Target: formation energy of -3.1200 eV/atom, tolerance 0.1000 eV/atom, among 10 crystals that contain zirconium. Formation energy is computed per candidate, using r2SCAN in VASP.

For each candidate, mean nearest-neighbour distance is already known from earlier calculations:

```
candidate            mean nearest-neighbour distance (Å)
Zr5CuSn3 (P6_3/mcm)                                2.837
Zr2TaNb2N5 (Imm2)                                  2.215
PbZrO3 (R3m)                                       2.112
Zr2TiVSi4 (Pmm2)                                   2.569
Zr3SiO8 (P-43m)                                    1.904
Zr2Hf2SeS7 (Cm)                                    2.557
ZrHf3O8 (Cmmm)                                     2.180
Ca3Zr3In2C2 (P-4m2)                                2.536
ZrHf2TiSi4 (Pmm2)                                  2.654
MgZrO3 (R3c)                                       2.041
```

Earlier results for crystals that contain zirconium show that a larger mean nearest-neighbour distance mostly comes with a higher formation energy. This guides the choice of candidate. First candidate: Zr2TaNb2N5. Formation energy: -1.4638 eV/atom. This is too high, so a crystal with a smaller mean nearest-neighbour distance comes next: Zr3SiO8, whose mean nearest-neighbour distance is 1.904 Å. It gives -3.5840 eV/atom. From a linear estimate, the target lies at a mean nearest-neighbour distance of about 1.972 Å. MgZrO3 has 2.041 Å and yields -3.4487 eV/atom. Result too low. Next candidate PbZrO3, mean nearest-neighbour distance 2.112 Å, larger than before. Result -2.7644 eV/atom. After four runs, the search stops here. The trend in the results and the search rule place the wanted mean nearest-neighbour distance between 2.041 Å and 2.112 Å, and no untried crystal has a value there. The nearest was MgZrO3's, at -3.4487 eV/atom.